A target formation energy among crystals that contain lead

One of 16 crystals that contain lead is to be found whose formation energy is −2.5676 eV/atom, to within 0.1000 eV/atom. PBEsol calculations in GPAW treat one candidate at a time.

From earlier calculations, the candidates have the following volumes per atom:

```json
[
  {"candidate": "ZrHfPb2O6 (Amm2)", "volume per atom (Å³)": 14.31},
  {"candidate": "BaSrPb4 (P2_1/m)", "volume per atom (Å³)": 35.13},
  {"candidate": "HgPbSeS (Pmm2)", "volume per atom (Å³)": 31.70},
  {"candidate": "HfMnSi2Pb2 (C2/m)", "volume per atom (Å³)": 20.02},
  {"candidate": "ZrAl2PbO6 (P4/mmm)", "volume per atom (Å³)": 10.19},
  {"candidate": "VPb3 (Pm-3n)", "volume per atom (Å³)": 25.56},
  {"candidate": "ZrTi2Pb3O9 (P4/mmm)", "volume per atom (Å³)": 12.80},
  {"candidate": "Pb6SeS5 (C2/m)", "volume per atom (Å³)": 26.05},
  {"candidate": "GeSnPb (Imm2)", "volume per atom (Å³)": 32.43},
  {"candidate": "HfSnPb2O6 (P4mm)", "volume per atom (Å³)": 13.91},
  {"candidate": "Pb2PH (P3m1)", "volume per atom (Å³)": 22.66},
  {"candidate": "ZnPbTe2 (P-4m2)", "volume per atom (Å³)": 35.82},
  {"candidate": "Si3PbO8 (Immm)", "volume per atom (Å³)": 9.40},
  {"candidate": "Cs2Pb3Bi (R-3m)", "volume per atom (Å³)": 36.86},
  {"candidate": "YAuPb (half-Heusler)", "volume per atom (Å³)": 25.42},
  {"candidate": "ZrTi2Pb3O9 (Pm)", "volume per atom (Å³)": 13.16}
]
```

Since earlier results for crystals that contain lead mostly pair a larger volume per atom with a higher formation energy, the search is guided by the volume per atom.

The first candidate is BaSrPb4. Its formation energy comes out as −0.4551 eV/atom. Since the value is too high, the next candidate has a smaller volume per atom: HfMnSi2Pb2, with 20.02 Å³. Result: 0.1896 eV/atom. Against the rule of thumb, the result for HfMnSi2Pb2 lies further from the target. Volume per atom alone does not decide the outcome, and the search goes on. To lower the result, the next crystal has a smaller volume per atom: ZrAl2PbO6, 10.19 Å³, giving −2.5609 eV/atom. That is the crystal we were looking for, found after three runs.